What we set out to find was the pressure that brought the density of Si5SnC6 (P3m1) to 4.366 g/cm³ within 0.010 g/cm³, using PBEsol calculations in VASP 6.6.1. Only the settings 0, 5, 10 and 15 GPa are admissible for the calculations.

The first run, at 10 GPa, gave 4.273 g/cm³. At this point the value was too low. We knew that pressure raises the density, so we moved to 15 GPa, which gave 4.359 g/cm³. This result was close enough to the target of 4.366 g/cm³, and the search ended after two runs.